With LDA in GPAW, the effective hole mass of 12 crystals of three elements is calculated in turn to find one within 0.070 mₑ of 2.047 mₑ. These calculations use structures previously relaxed with PBEsol. For each candidate, the minimum direct gap is known from earlier calculations:

```
candidate            minimum direct gap (eV)
MgZnSe2 (Pmn2_1)                         1.7
InAlN2 (Pmc2_1)                          1.4
CdTeO4 (Pmn2_1)                          1.0
AlInS3 (P6_3/mmc)                        1.0
SrHF (half-Heusler)                      4.4
GeC3O8 (C2)                              4.1
Ga4As3P (Pc)                             0.6
SrClF (P4/nmm)                           5.6
MgPbS2 (Pmmn)                            1.4
Ga4InN5 (I-4)                            1.3
TiZnO3 (R-3)                             3.0
Al2AsP (F-43m)                           1.3
```

For crystals of three elements, earlier results link a larger minimum direct gap to a larger effective hole mass in most cases, which guides the choice of candidate.

1. First comes Ga4InN5, which gives 0.306 mₑ.
2. That is too low, so a crystal with a larger minimum direct gap comes next: TiZnO3, with 3.0 eV. It gives 1.404 mₑ.
3. By a straight line through the last two points, the target lies at a minimum direct gap near 4.0 eV. The closest candidate left, GeC3O8 at 4.1 eV, yields 2.018 mₑ.

The search therefore ends here with the crystal sought.